Finding the pressure that gives NaCNO (R3m) a target minimum optical phonon frequency

To find the pressure that brings the minimum optical phonon frequency of NaCNO (R3m) to 165.4 cm⁻¹ (within 2.0 cm⁻¹), I ran a series of PBEsol calculations in VASP. I can only run the calculations at 0, 2, 4 and 8 GPa, so the answer has to come from one of those settings.

I started at 0 GPa and got 116.8 cm⁻¹. A run at one limit of the range gave a value that is too low. The search can only move inward from there. Next comes 4 GPa, with a result of 147.7 cm⁻¹.

Fitting a straight line to the last two points puts the target near 6.3 GPa, so I ran the closest available setting, 8 GPa, and got 166.3 cm⁻¹. That meets the target within the tolerance, after three runs.